At what strain along [111] under uniaxial stress does the mean nearest-neighbour distance of Mg3ZnO4 (Pm-3m) come to 2.1246 Å, within 0.0009 Å? To find out, we ran PBE calculations in VASP at several settings. The settings open to us are -4.5, -3, -1.5 and 0 %, and no runs are possible in between.

The first run, at 0 %, gives 2.1364 Å.

Our current value is too high. Physics points the way here: stretching a crystal usually moves its atoms apart. Following that, we moved to -3 % and obtained 2.1240 Å.

This lies within the tolerance of the target, so the search ends here, after two runs.